## Screening of crystals of space group P2/m for a target value of effective hole mass

For 8 crystals of space group P2/m, the task is to find one whose effective hole mass equals 0.479 mₑ within 0.020 mₑ, by calculating the effective hole mass of single candidates in VASP 6.6.1 with PBE+D3(BJ). Values of band gap from earlier calculations are given for all candidates in the following table.

```
candidate  band gap (eV)
ZrSn3S8             0.46
Mo2SeS3             0.69
AgSbH4O4            0.82
InAgI4              0.53
Ga4TeSe3            0.55
ZrPtS4              0.59
ZrHfSe2S2           0.30
SnPb3I8             2.00
```

Earlier results for crystals of space group P2/m show that those with a larger band gap mostly have a larger effective hole mass. This is used to guide the choice of candidates.

Starting with SnPb3I8, a value of 1.041 mₑ was obtained. Since the value was above the target, AgSbH4O4 was tried next, with a smaller band gap of 0.82 eV. The result was 1.621 mₑ. Contrary to expectation, AgSbH4O4 gave a result further from the target, so the band gap cannot serve as the sole guide. Further candidates are considered. As the last result is too high, ZrSn3S8, with a smaller band gap (0.46 eV), was calculated next and gave 0.472 mₑ. This crystal reproduces 0.479 mₑ within the tolerance and is therefore the one that was looked for.